Consider 11 crystals that contain sulfur. Using optB88-vdW in CP2K, we calculate the density candidate by candidate until one reaches 4.4 g/cm³ within 0.1 g/cm³.

For each candidate we already know the mean atomic mass, as shown in the following table.

| candidate | mean atomic mass (u) |
|---|---|
| TaV2ReS8 (P2/m) | 60 |
| LuTlS2 (R-3m) | 111 |
| GeBiSbS4 (R3m) | 76 |
| GaInAg2S4 (I-4) | 66 |
| NbWSeS3 (P3m1) | 75 |
| ZnCd3SeS3 (Cm) | 72 |
| ZnCdSeS (P-6m2) | 72 |
| NbS2 (R3m) | 52 |
| PtSnS4 (C2/m) | 74 |
| ZnPbS2 (R3m) | 84 |
| HgS (P6_3mc) | 116 |

To guide the choice, we use what earlier results for crystals that contain sulfur show, namely that a higher mean atomic mass usually comes with a higher density.

We start with HgS, for which the calculation gives 7.1 g/cm³.

The value lies above the target, so the next candidate should have a lower mean atomic mass. We take GaInAg2S4, with 66 u, and obtain 4.6 g/cm³.

The straight line through the two latest results meets the target at a mean atomic mass of about 62 u. Among the remaining crystals TaV2ReS8, with 60 u, is closest, and its result is 5.4 g/cm³.

This time the rule of thumb fails: TaV2ReS8 lies further from the target than before, so the mean atomic mass cannot be all that counts. The search continues. Since the result is too high, we choose NbS2, whose mean atomic mass of 52 u is lower. The calculation gives 4.4 g/cm³.

With this result the search ends, since the crystal matches the target of 4.4 g/cm³.